# Finding the biaxial strain in the (100) plane that gives GaAlN2 (Cm) a target effective hole mass

I look for the biaxial strain in the (100) plane that gives GaAlN2 (Cm) an effective hole mass of 0.529 mₑ, within 0.005 mₑ. Method: PBEsol, run in VASP. I can only run the calculation at -0.75, 0, +0.75 and +1.5 %.

I begin with 0 % and get 0.581 mₑ. Too high, direction unknown. I try −0.75 % and get 0.634 mₑ. A linear estimate gives about +0.74 %. I take +0.75 %, the nearest setting, and get 0.541 mₑ. Closer, not there yet. I continue to +1.5 % and get 0.526 mₑ. That meets the target of 0.529 mₑ, and I end the search.